One candidate at a time, PBEsol runs in VASP 6.6.1 look for a crystal among 13 crystals of space group Pm that contain platinum with a volume per atom of 12.4 Å³, within 0.1 Å³. Already known for all candidates is the mean atomic mass:

| candidate | mean atomic mass (u) |
|---|---|
| Ni4Pt3IrSi8 | 77.3 |
| Co3PtSiGe3 | 77.2 |
| PdPt7Se8 | 131.5 |
| MnFe5Co2NiPt | 70.6 |
| NiPtGe2 | 99.8 |
| Ti2NiPtSi2Ge2 | 68.9 |
| Al7CoNi4Pt2 | 62.3 |
| Cu3AgPt2 | 114.8 |
| PtIrSiGe | 122.0 |
| Al5CuPt2 | 73.6 |
| Pd2PtIrSi4 | 89.1 |
| Fe3PtB4 | 50.7 |
| CoNi4Pt3Si8 | 69.0 |

Since a higher mean atomic mass has mostly meant a larger volume per atom for crystals of space group Pm that contain platinum in earlier results, the next candidate is picked by its mean atomic mass. First up is Al5CuPt2, at 14.6 Å³. To come down, the next choice is Al7CoNi4Pt2, whose mean atomic mass of 62.3 u is lower. It gives 12.4 Å³. The result meets the target of 12.4 Å³, which ends the search with this crystal.